## Search over shear strain between [100] and [001] for a set electronic permittivity of BaTiO3 (Amm2)

The electronic permittivity of BaTiO3 (Amm2) should come to 6.050 (tolerance 0.005). The shear strain between [100] and [001] is varied, and each setting is calculated with PBEsol in VASP. We can set up runs at 0, +1.12, +2.25 and +3.38 % and at no other setting.

The first setting tried is 0 %, which gives 6.134. First run used the outermost setting, and the value was too high. That leaves settings on one side only. Next: +1.12 %, which gives 6.077. Moving further in the same direction, to +3.38 %, gives 6.031. A straight line through the last two runs reaches the target at about +2.4 %. The nearest available setting is +2.25 %, which gives 6.053. Close enough to 6.050. Stopped after four runs.